The task is to find, among 15 crystals that contain calcium, one with a Debye temperature of 111.92 K ± 10.00 K. The candidates are calculated one after another with PET-OMat-S in UPET 0.3.1.

The mean atomic mass of each candidate is already known and listed below.

| candidate | mean atomic mass (u) |
|---|---|
| Ca2NiMoO6 (Fm-3m) | 33.1 |
| CaAg3 (Cu3Au type) | 90.9 |
| Ca2SnPCl3 (P4/mmm) | 48.0 |
| CaZn2CdO4 (Amm2) | 43.4 |
| CaLa3In4 (I4mm) | 114.5 |
| CaPtB2O6 (R-3) | 35.3 |
| SrCaO2 (P4/mmm) | 39.9 |
| CaMnCo10 (P6/mmm) | 57.0 |
| Sr4Ca4GeSn3 (Pm) | 78.3 |
| CaHg (CsCl type) | 120.3 |
| Ca2ZrPtO6 (C2/m) | 46.2 |
| Ca2Hg2SbAs (P4mm) | 113.0 |
| CaPbBi2 (P4/mmm) | 166.3 |
| Sr4Ca2Li3Pt3 (P1) | 86.4 |
| CaBe2AsP (C2/m) | 32.8 |

For crystals that contain calcium, earlier results suggest that a higher mean atomic mass usually comes with a lower Debye temperature, so the choice follows that trend. The calculation for Ca2NiMoO6, the first candidate, gives a Debye temperature of 547.76 K. This is too high, so a crystal with a higher mean atomic mass is taken next: CaHg, with 120.3 u. It gives 174.88 K. A candidate with a higher mean atomic mass should bring the value down. The next one is CaPbBi2, whose mean atomic mass is 166.3 u, and it gives 111.20 K. This crystal is the one sought, and the search ends.